Using LDA in VASP 6.6.1, the density is calculated for candidates from a set of 14 crystals of space group Fm-3m, one after another, until one reaches 7.7 g/cm³ within 0.4 g/cm³. The table lists each candidate together with its mean atomic mass, which is already known.

```
candidate   mean atomic mass (u)
GaAs3                       73.6
YbH3                        44.0
InW2O6                      64.3
Pt3Ir                      194.4
Pd3Sb                      110.3
CaPbF6                      45.2
Cs2AgSbBr6                  97.5
AlFe3                       48.6
LiMg3                       20.0
Fe3Ge                       60.0
GaSb3                      108.8
Rb3Na                       69.8
GaP3                        40.7
Ca3Mg                       36.1
```

For crystals of space group Fm-3m, earlier results show a general trend: where the mean atomic mass is higher, the density is mostly higher. This trend guides the choice. The search begins with Pd3Sb, and the calculation gives 11.8 g/cm³. The result lies above the target, so the search turns to Rb3Na, whose mean atomic mass of 69.8 u is lower. Its calculated value is 1.8 g/cm³. A linear estimate from the last two results suggests a mean atomic mass of roughly 93.7 u. The closest remaining candidate is Cs2AgSbBr6 (97.5 u), which yields 5.0 g/cm³. Drawing a straight line through the two most recent results points to a mean atomic mass near 120.9 u. Among the crystals left, GaSb3, at 108.8 u, is nearest, and its result is 7.6 g/cm³. That result is within the tolerance, so this is the crystal that was sought.